Choosing one of the films with (111) faces that contain chlorine by its minimum direct gap

I tried to identify which of 12 films with (111) faces that contain chlorine has a minimum direct gap matching 5.446 eV within 0.200 eV. For this I ran PBEsol calculations in GPAW, one candidate at a time.

For each candidate, the mean nearest-neighbour distance is known from earlier calculations, as shown in the following table.

| candidate | crystal structure | film | mean nearest-neighbour distance (Å) |
|---|---|---|---|
| SrCl2(111) | fluorite | 16.0 Å | 2.99 |
| CaBrCl(111) | – | 8 Å, Br at the surface | 2.90 |
| CaClF(111) | – | 8 Å, F at the surface | 2.78 |
| Rb2TiCl6(111) | Fm-3m | 22.8 Å | 2.59 |
| Cs2TeCl6(111) | Fm-3m | 18.1 Å | 2.78 |
| CaICl(111) | – | 8 Å, I at the surface | 2.97 |
| Cs2TiCl6(111) | Fm-3m | 11.8 Å | 2.61 |
| Rb2PdCl6(111) | Fm-3m | 22.8 Å | 2.57 |
| Ge4Cl(111) | – | 13 Å, H-capped, Cl at the surface | 2.34 |
| Cs2GeCl6(111) | Fm-3m | 11.8 Å | 2.59 |
| Si4Cl(111) | – | 13 Å, H-capped, Cl at the surface | 2.24 |
| Cs2HfCl6(111) | Fm-3m | 17.9 Å | 2.70 |

My choice was guided by a trend in earlier results for films with (111) faces that contain chlorine: those with a larger mean nearest-neighbour distance mostly also have a larger minimum direct gap.

For CaClF(111), the first candidate, I got a minimum direct gap of 5.020 eV. Since the result was below the target, I moved to a larger mean nearest-neighbour distance and tried CaBrCl(111) (2.90 Å), which gave 4.925 eV. The result for CaBrCl(111) moved away from the target, against the rule of thumb, so the mean nearest-neighbour distance is clearly not all that matters. I continued the search anyway. Because the result was too low, I looked for a larger mean nearest-neighbour distance and chose CaICl(111) at 2.97 Å. I got 4.408 eV. Against my expectation, CaICl(111) moved the result away from the target. So other things besides the mean nearest-neighbour distance must play a role, and I carried on. To bring the result up, I went to SrCl2(111), which has a larger mean nearest-neighbour distance (2.99 Å). Its result was 5.504 eV. This crystal matches the target of 5.446 eV within the tolerance, which ended my search.